# Finding a set transverse speed of sound among crystals of two elements

Which of 8 crystals of two elements has a transverse speed of sound of 1.45 km/s, within 0.10 km/s? Runs with WC in Quantum ESPRESSO 7.5 test one candidate at a time.

Table: volume per atom for each candidate, from earlier calculations.

| candidate | volume per atom (Å³) |
|---|---|
| ScS (rock salt) | 17.125 |
| HgTe (zinc blende) | 34.935 |
| YP (rock salt) | 22.000 |
| TiPt3 (Cu3Au type) | 14.899 |
| HgS (zinc blende) | 25.606 |
| KCl (rock salt) | 30.756 |
| HgSe (zinc blende) | 29.050 |
| TiZn3 (Cu3Au type) | 14.288 |

Guide for the search: in earlier results for crystals of two elements, the transverse speed of sound is mostly lower where the volume per atom is larger.

1. The first candidate, YP, gives 3.71 km/s.
2. Above the target. Next candidate: HgTe, with a larger volume per atom of 34.935 Å³. Result: 1.32 km/s.
3. Too low. So the next candidate has a smaller volume per atom. This is HgSe, at 29.050 Å³. Result: 1.32 km/s.
4. Below the target. Next candidate: HgS, with a smaller volume per atom of 25.606 Å³. Result: 1.41 km/s.

This crystal is the one sought. The search ends.